To find the biaxial strain in its plane that brings the film height of WMoO6 (single layer) to 6.23 Å within 0.01 Å, a series of PBEsol calculations was run in Quantum ESPRESSO. Calculations are, however, available only at -0.8, 0, +0.8 and +1.6 %, so the answer must be drawn from these settings alone.

We begin at 0 %, which gives 6.33 Å. The result lies above the target, but one run cannot indicate the direction to move. A second run at +0.8 % gives 6.28 Å.

Taking the last two results to lie on a straight line gives an estimate of about +1.60 %, and the run is made at the nearest available setting, +1.6 %. It gives 6.23 Å. This agrees with the target of 6.23 Å to within the tolerance, and the search ends after three runs.

A complete record of the runs, in the order made, is given in the table below.

```
strain (%)  height (Å)
0                 6.33
0.8               6.28
1.6               6.23
```